Finding a crystal with a given band gap among crystals that contain cadmium

We want to find, among 10 crystals that contain cadmium, one with a band gap of 0.44 eV, give or take 0.06 eV. Candidates are calculated one after another with PBE in GPAW. The crystal structures were relaxed beforehand with PBEsol.

For every candidate, the mean atomic mass is known in advance and is listed below.

| candidate | structure | mean atomic mass (u) |
|---|---|---|
| ZnCd2HgS4 | P3m1 | 77.4 |
| Zn3CdTe4 | Pm | 102.4 |
| CdSnO3 | R-3 | 55.8 |
| SrHfCd4Sb4 | P2/m | 120.3 |
| CdAuPb8 | C222 | 196.7 |
| MgCdGeSnO6 | R3 | 42.4 |
| CdSnS2 | R-3m | 73.8 |
| CdSnS2 | P-6m2 | 73.8 |
| Cd2SnO4 | Imma | 58.2 |
| Mg2ZnCdSe4 | Pm | 67.8 |

In earlier work on crystals that contain cadmium, the band gap has generally been smaller where the mean atomic mass is higher, so we pick candidates with that in mind.

1. The first candidate is Mg2ZnCdSe4, and its band gap comes out as 1.43 eV.
2. Too high, then, so we look for a higher mean atomic mass and pick SrHfCd4Sb4 (120.3 u). The result is 0.00 eV.
3. From a straight line through the last two results, the mean atomic mass we want is about 104.1 u. The nearest remaining candidate is Zn3CdTe4 (102.4 u), giving 1.12 eV.

The results gathered so far, together with the search rule, narrow the mean atomic mass of the wanted crystal to between 102.4 u and 120.3 u. As there are no untried candidates in that range, the search ends here. The closest we got was SrHfCd4Sb4's value of 0.00 eV.